Among 14 cadmium-doped crystals, one is sought whose maximum gap near the Fermi level is 3.267 eV within 0.100 eV. Calculations with r2SCAN in VASP are run on one candidate after another. Earlier calculations give the distance to the site's neighbours for each candidate:

```
candidate   crystal structure                      defect  mean distance to neighbours (Å)
ZnTe                   P6_422  Cd-doped, cell of 24 atoms                            2.832
Ga2HgS4                   I-4  Cd-doped, cell of 35 atoms                            2.545
MgMnCr4Se8              F-43m  Cd-doped, cell of 28 atoms                            2.754
Al2GaInS6                  R3  Cd-doped, cell of 30 atoms                            2.658
HfZn2SnO6                  R3  Cd-doped, cell of 40 atoms                            2.162
AlGa3Sb4                P-43m  Cd-doped, cell of 32 atoms                            2.768
Al2O3                     R3m  Cd-doped, cell of 35 atoms                            2.083
ZnSiAs2                 I-42d  Cd-doped, cell of 32 atoms                            2.584
ZnSnO3                    R3c  Cd-doped, cell of 40 atoms                            2.158
Y2Sc5InN8                C222  Cd-doped, cell of 32 atoms                            2.444
Sc4AlN5                  I4/m  Cd-doped, cell of 30 atoms                            2.346
LiGaTe2                 I-42d  Cd-doped, cell of 40 atoms                            2.814
Li2Mg2BiAs              P-4m2  Cd-doped, cell of 24 atoms                            3.062
AlN               zinc blende  Cd-doped, cell of 54 atoms                            2.153
```

In earlier results for cadmium-doped crystals, the maximum gap near the Fermi level was mostly smaller where the distance to the site's neighbours was larger. This helps decide which candidate to try. For Cd-doped Ga2HgS4, the first candidate, the calculation gives 2.158 eV. Since the result is too low, we turn to Cd-doped HfZn2SnO6, which has a smaller distance to the site's neighbours (2.162 Å). It gives 3.230 eV. This is the one. No further candidates are needed.